The question is which of 14 crystals of four elements has a maximum zone-centre phonon frequency without LO shift of 715.15 cm⁻¹, within 20.00 cm⁻¹. We calculate the maximum zone-centre phonon frequency without LO shift with MACE-MPA-0 in MACE 0.3.16, one candidate at a time.

We start with the mean atomic mass, which is known for all of them.

| candidate | mean atomic mass (u) |
|---|---|
| Zr2TiSiO8 (P-4m2) | 32 |
| TaNb2Co8Mo (P-4m2) | 78 |
| BaSrAg4O4 (C2) | 72 |
| NbSi4Ge4C (R3m) | 51 |
| LaYSc2O6 (Fm-3m) | 41 |
| TaCo3Ru3W (P4mm) | 106 |
| YAl2GaN4 (Cm) | 34 |
| Al2Ga3Bi2As3 (R3m) | 91 |
| AlCuAgPt (Pmmm) | 98 |
| La2ZrCoO6 (Fm-3m) | 52 |
| La2TiFeO6 (P4/mmm) | 48 |
| Pd2IrRuGe2 (P4/nmm) | 109 |
| Mg2InAgS4 (I-42m) | 50 |
| CaZn2AsP (P3m1) | 55 |

The choice is guided by earlier results for crystals of four elements, in which a higher mean atomic mass mostly came with a lower maximum zone-centre phonon frequency without LO shift.

So we try Al2Ga3Bi2As3 first, and the maximum zone-centre phonon frequency without LO shift is 332.83 cm⁻¹. The value is below the target, so we move to LaYSc2O6, with its lower mean atomic mass of 41 u. It gives 830.45 cm⁻¹. If we draw a straight line through the last two points, the target sits at a mean atomic mass near 53 u. The closest remaining candidate is La2ZrCoO6, at 52 u, which gives 702.50 cm⁻¹. So this crystal is the match, and the search ends after three runs.